**A search over the biaxial strain in the (001) plane for the minimum direct gap of ZrHfO4 (P-4m2)**

The aim of this search is to find the biaxial strain in the (001) plane at which the minimum direct gap of ZrHfO4 (P-4m2) reaches 5.446 eV, within 0.020 eV. The question is answered with mBJ calculations in VASP. All structures entering these calculations had previously been relaxed with LDA. Runs can be carried out only at 0, +0.8, +1.6 and +2.4 %, so the answer has to be found among these settings.

The search begins at 0 %, where the result is 5.566 eV. The search began at one of the two extreme settings, and the value obtained there was too high. This leaves only the settings on a single side as options, and +1.6 % was run next. It gave 5.256 eV. By a linear estimate from the two most recent runs, the target lies at about +0.62 %. The calculation at the nearest available setting, +0.8 %, gives 5.436 eV. This result lies close enough to the target, so no further runs are needed.